This section searches 10 crystals that contain barium for one with a Fermi velocity of 7.018 ×10⁵ m/s, within 0.100 ×10⁵ m/s, calculating one candidate at a time with PBE in CP2K 2026.2. Structural relaxation preceded the calculations and was done with PBEsol.

Already available for all candidates is the mean atomic mass, listed here.

| candidate | mean atomic mass (u) |
|---|---|
| BaTaSe2 (P-6m2) | 119.1 |
| BaHfO2 (R3m) | 87.0 |
| BaGeCO (R3m) | 59.5 |
| BaHfS2 (R3m) | 95.0 |
| Ba3Sr (Fm-3m) | 124.9 |
| BaZrPI (R3m) | 96.6 |
| BaHg (CsCl type) | 169.0 |
| BaSi2 (R-3m) | 64.5 |
| BaHfC2 (R3m) | 85.0 |
| BaHfSe2 (R3m) | 118.4 |

Since earlier results for crystals that contain barium show a higher Fermi velocity mostly where the mean atomic mass is higher, the candidates are chosen with this in mind.

The first candidate is BaZrPI, with a Fermi velocity of 2.124 ×10⁵ m/s.

This is too low, so a crystal with a higher mean atomic mass comes next: BaHg, whose mean atomic mass is 169.0 u. It gives 6.948 ×10⁵ m/s.

Since the result falls within the tolerance of the target, this crystal is the answer and the search ends.